## Which of the films that contain titanium reaches a target density of states near the Fermi level

The question is which of 11 films that contain titanium has a density of states near the Fermi level of 1.647 states/eV per atom, to within 0.040 states/eV per atom. We answer it with PBEsol calculations in VASP, one candidate at a time.

The table below lists the mean nearest-neighbour distance of each candidate from earlier calculations.

| candidate | crystal structure | film | mean nearest-neighbour distance (Å) |
|---|---|---|---|
| Ti2AlCo2Ir(010) | Amm2 | 7.5 Å | 2.42 |
| Hf2TiN3(001) | Immm | 18.7 Å | 2.16 |
| Ti2AlRu(110) | P4/mmm | 8.8 Å | 2.59 |
| Ti3Ag(0001) | P6_3/mmc | 9.6 Å | 2.80 |
| TiNiSi2(100) | Pmn2_1 | 7.6 Å | 2.38 |
| Ti2V7(111) | – | 8 Å, Ti at the surface | 2.48 |
| ZrTiSi4(110) | C2/m | 10.5 Å | 2.48 |
| TiWSi2Ge2(100) | C2 | 8.3 Å | 2.53 |
| ZrTiNiSi3(010) | Amm2 | 3.7 Å | 2.40 |
| TiWO4(010) | Cmmm | 13.7 Å | 1.95 |
| TiAlW(001) | Fmm2 | 7.0 Å | 2.65 |

For films that contain titanium, earlier results link a larger mean nearest-neighbour distance to a higher density of states near the Fermi level in most cases, which directs the search. The search begins with TiWO4(010), which yields 0.628 states/eV per atom. The value falls short of the target, and we choose Ti2V7(111), whose mean nearest-neighbour distance is larger at 2.48 Å. It gives 1.521 states/eV per atom. The last two results place the target at a mean nearest-neighbour distance of about 2.55 Å on a straight line. Nearest among the remaining crystals is TiWSi2Ge2(100) (2.53 Å), which gave 0.558 states/eV per atom. Here TiWSi2Ge2(100) breaks the expected trend, ending further from the target, and mean nearest-neighbour distance therefore cannot decide alone. The search continues. Since the result is too low, the next candidate has a larger mean nearest-neighbour distance. For Ti3Ag(0001) (2.80 Å), we obtain 1.671 states/eV per atom. The result identifies this crystal as the one sought.